# Determination of the pressure yielding a specified minimum direct gap for Cs2TiCl6 (Fm-3m)

Calculations with r2SCAN in GPAW 26.7.0 were used to find the pressure at which Cs2TiCl6 (Fm-3m) attains a minimum direct gap of 2.528 eV, within 0.005 eV. Only the values 0, 2, 4 and 6 GPa can be sampled in the calculations.

At 0 GPa, the first calculation yielded 2.582 eV. Since the first run, at the outermost setting, gave too high a value, only one direction was left open. Accordingly, 4 GPa was examined next, and 2.512 eV was obtained. As the target is bracketed by 0 GPa and 4 GPa, the next calculation was carried out at 2 GPa, which gave 2.539 eV. Between 2 GPa and 4 GPa, two neighbouring settings, the target of 2.528 eV is passed, but neither result lies within the tolerance. The nearer one belongs to 2 GPa and amounts to 2.539 eV. On a straight line between the two, the target would be reached at about 2.8 GPa.

In the following table, each run is listed in the order of its execution.

```
pressure (GPa)  minimum direct gap (eV)
0                                 2.582
4                                 2.512
2                                 2.539
```